Screening crystals that contain phosphorus by minimum direct gap

Using PW91 in FLEUR MaX-R8.1, we calculate the minimum direct gap of 14 crystals that contain phosphorus one at a time until one lies within 0.10 eV of 0.77 eV. The geometries used here come from earlier relaxations with PBEsol. The mean atomic mass needs no new calculation. Its values for all candidates are:

```
candidate,structure,mean atomic mass (u)
AlP,zinc blende,28.98
Mg3AsP,Pmm2,35.76
Ga3As2P,P3m1,65.00
Ca6P2TeC,P4/mmm,44.20
Ga3As2P,Imm2,65.00
AlInAsP,Pmm2,61.92
KPb2PCl2,P-6m2,92.56
Al4SbAs2P,Pmm2,51.31
BPO4,I-4,17.63
ZnGeP2,I-42d,49.99
GaInAsP,Pmm2,72.61
AlP,wurtzite,28.98
Al3As2P,P3m1,43.63
Ga2InP3,P3m1,57.86
```

Earlier results for crystals that contain phosphorus show that those with a higher mean atomic mass mostly have a smaller minimum direct gap. This guides the choice of the next candidate.

Starting with KPb2PCl2, we get 0.58 eV.

The result falls short of the target. We pick a crystal with a lower mean atomic mass, GaInAsP at 72.61 u, and obtain 0.29 eV.

The rule of thumb fails for GaInAsP, whose result moved away from the target. Since the mean atomic mass is not the only factor, we keep searching. Since the value is below the target, the next choice is Ga3As2P (Imm2), whose mean atomic mass is lower at 65.00 u. The result is 0.86 eV.

The result matches the target of 0.77 eV, so this is the crystal sought. The search ends after three runs.